The aim was to find the strain along [11-20] under uniaxial stress at which the density of Si5SnC6 (P3m1) reached 4.07 g/cm³, within 0.01 g/cm³. Calculations with SevenNet-l3i5 in SevenNet were used to answer this. Calculations could be carried out only at -3, -1.5, 0, +1.5 and +3 %.

At 0 %, the first run gave 4.01 g/cm³. The current value was too low, and stretching a crystal usually lowers its density. Accordingly, −3 % was chosen as the next setting. Its run gave 4.07 g/cm³. This met the tolerance, and no further runs were needed. In total, two runs were made.